Biaxial strain in the (001) plane and the density of Ti2AlCu (Pmmm)

Question: at which biaxial strain in the (001) plane does the density of Ti2AlCu (Pmmm) reach 5.18 g/cm³, within 0.01 g/cm³? Calculations with optB88-vdW in SIESTA answer it. Only the following settings are available: -1.5, 0, +1.5 and +3 %.

Start at 0 %. Result: 5.10 g/cm³.

Because stretching a crystal usually lowers its density and the current value is too low, the next setting to try is -1.5 %. This yields 5.18 g/cm³.

That meets the tolerance, and the search stops after two runs.